**Which of the crystals that contain aluminium has the wanted density?**

This search goes through 10 crystals that contain aluminium, calculating one density at a time with PBEsol in Quantum ESPRESSO, until one comes within 0.20 g/cm³ of 4.87 g/cm³. For every candidate, the mean atomic mass is already known. It is given in the following table.

| candidate | mean atomic mass (u) |
|---|---|
| TaAl3 (P4/mmm) | 65.5 |
| Al4Ni3 (C2/m) | 40.6 |
| Al2GaInP4 (I-42m) | 45.3 |
| LiAlPF (P6_3mc) | 21.0 |
| Al3O4 (Fd-3m) | 20.7 |
| Ti3Al2W3 (R32) | 93.6 |
| HfAl2PbO6 (I-42m) | 53.6 |
| NaAlTe2 (I4/mcm) | 76.3 |
| TiAlWC (P6_3mc) | 67.7 |
| Al2CdSO3 (R-3m) | 35.2 |

The choice of candidate is guided by earlier results for crystals that contain aluminium, in which a higher mean atomic mass mostly came with a higher density. First, we calculate LiAlPF. The result is 2.62 g/cm³. That is too low. Moving to a higher mean atomic mass, we take Al4Ni3, whose mean atomic mass is 40.6 u. Its result is 4.81 g/cm³. That is close enough to 4.87 g/cm³, and the search among the crystals is complete.